We want the mean nearest-neighbour distance of MgHg3Ge2Se8 (C2) at 2.4952 Å, within 0.0005 Å. Calculations with PBE in GPAW tell us which biaxial strain in the (001) plane achieves this. Runs are available at -0.8, 0, +0.8 and +1.6 % and at no other setting, so the answer must be one of these.

The first run, at 0 %, gives 2.4919 Å. So far the result is too low. We know that stretching a crystal usually moves its atoms apart. This points us to +0.8 %, and the run there gives 2.4949 Å. With this value inside the tolerance, the search is complete after two runs.